### Finding the share of Si replaced by Ge that gives SiO2 (P6_322) a chosen lattice parameter c

We want the lattice parameter c of SiO2 (P6_322) to come to 9.099 Å, within 0.030 Å, and ask which share of Si replaced by Ge achieves this. The answer comes from MACE-MPA-0 calculations in MACE. The choice is restricted to 0, 25, 50, 75 and 100 %, since these are the only settings at which a run can be made.

Our first calculation is made at 0 %. It gives 8.634 Å. Starting at an end of the range gave a value that was too low. That leaves a single direction to search in, and the next choice is 25 %. It yields 8.798 Å. A straight line through the last two runs reaches the target at about 71 %. The nearest setting available is 75 %, which gives 9.117 Å. That is close enough to the target of 9.099 Å, so we stop.

The following table summarizes each run described so far, keeping the order in which they were made.

| share replaced (%) | c (Å) |
|---|---|
| 0 | 8.634 |
| 25 | 8.798 |
| 75 | 9.117 |